For NiPtGe (Pm), the biaxial strain in the (010) plane is varied until the volume per atom reaches 14.471 Å³ within 0.006 Å³. All runs use PBE in VASP 6.6.1. Only the settings -1.6, -0.8, 0, +0.8 and +1.6 % are supported for runs.

The initial run is made at +0.8 % and gives 14.457 Å³.

The result is too low, and because stretching a crystal usually gives it more volume, the search moves to +1.6 %. This run gives 14.471 Å³. The result matches the target 14.471 Å³ within the tolerance, so no further runs are needed.